Matching a target density within crystals that contain oxygen

This entry searches 11 crystals that contain oxygen for one whose density is 5.84 g/cm³ to within 0.20 g/cm³. Candidates are calculated one after another with PBEsol, using Quantum ESPRESSO. Already known for all of them, the mean atomic mass is shown in the following table.

| candidate | mean atomic mass (u) |
|---|---|
| Li3VO4 (Pmn2_1) | 16.97 |
| Ba2NbAlO6 (P4/mmm) | 49.05 |
| SrCaTi2O6 (Fm-3m) | 31.94 |
| CoO (rock salt) | 37.47 |
| CsZnAs3O6 (R3) | 47.19 |
| TaAgO3 (R3c) | 67.36 |
| WMoO6 (P-1) | 46.97 |
| Ba2CuAg3O4 (C2/m) | 72.58 |
| AuO2 (rutile) | 76.32 |
| CdH2O2 (Cm) | 29.28 |
| BaZrNbPbO6 (F-43m) | 62.47 |

For crystals that contain oxygen, earlier calculations indicate that where the mean atomic mass is higher, the density is mostly higher as well. This trend steers the search. The calculation for Li3VO4, the first candidate, yields a density of 2.69 g/cm³. To bring the result up, a crystal with a higher mean atomic mass is needed, and WMoO6, with a mean atomic mass of 46.97 u, gives 5.84 g/cm³. With this the result falls inside the tolerance, which identifies the crystal that was looked for.